This section looks at the distance to the site's neighbours of BeSe (zinc blende). We look for the share of Se replaced by I where it equals 2.557 Å, within 0.020 Å. All runs use PBEsol in the unnamed plane-wave code. The runs are limited to 0, 3.7, 6.25 and 12.5 %.

At 3.7 %, the first run gives 2.491 Å.

The result is too low. One run is not enough to show the direction. So we also run at 6.25 %, which gives 2.546 Å. That is close enough to the target of 2.557 Å. The search stops here.